At which shear strain ε_xy does the minimum direct gap of MgSe (rock salt) come to 3.25 eV, within 0.01 eV? Calculations with r2SCAN in the unnamed plane-wave code answer the question. Runs exist only at the following settings: 0, +0.29, +0.57, +0.86, +1.14, +1.43, +1.71 and +2 %.

The first run, at 0 %, gives 3.44 eV. A value that is too high at the outermost setting leaves only one direction open. The search therefore tries +1.14 % next and obtains 3.32 eV. The last two runs, joined by a straight line, point to about +1.80 %. The closest available setting, +1.71 %, gives 3.25 eV. This value falls within the tolerance of the target, so the search ends here after three runs.